The mean nearest-neighbour distance of Zn2TeS (P3m1) as a function of biaxial strain in the (11-20) plane

At what biaxial strain in the (11-20) plane would the mean nearest-neighbour distance of Zn2TeS (P3m1) reach 2.413 Å, within 0.001 Å? Calculations with Stillinger-Weber in LAMMPS were used to find out. Only a fixed set of settings was available for the simulations: -2.25, -1.5, -0.75 and 0 %.

A first calculation at 0 % yielded 2.440 Å. With the current value too high, the search drew on a basic fact: stretching a crystal usually moves its atoms apart. Following it, the next run was made at -1.5 % and gave 2.422 Å. Fitting a straight line to the last two runs gave an estimate of about -2.25 %. The closest available setting was -2.25 %, and it yielded 2.413 Å. That settled it. The result lay within the tolerance, and three runs had been enough.